**Finding the biaxial strain in the (0001) plane that gives ZnBeSe2 (R3m) a chosen elastic constant C33**

Using PBEsol in Quantum ESPRESSO, we look for the biaxial strain in the (0001) plane at which ZnBeSe2 (R3m) has an elastic constant C33 of 141.6 GPa, give or take 0.6 GPa. The available settings are 0, +0.5, +1 and +1.5 %. Calculations at any other setting cannot be requested.

The first run, at 0 %, gives 145.8 GPa. With the first result too high and the first setting already at the edge of the range, there is only one direction left to search. Running +1 % next gives 139.9 GPa. The linear estimate from the last two runs is about +0.71 %, so the next run is at +0.5 %, the nearest available setting. It gives 142.7 GPa. The target of 141.6 GPa lies between the results for +0.5 % and +1 %, which are neighbouring settings, but neither result is within the tolerance. The closer of the two is +0.5 %, with 142.7 GPa. A straight line between the two results reaches the target at about +0.70 %.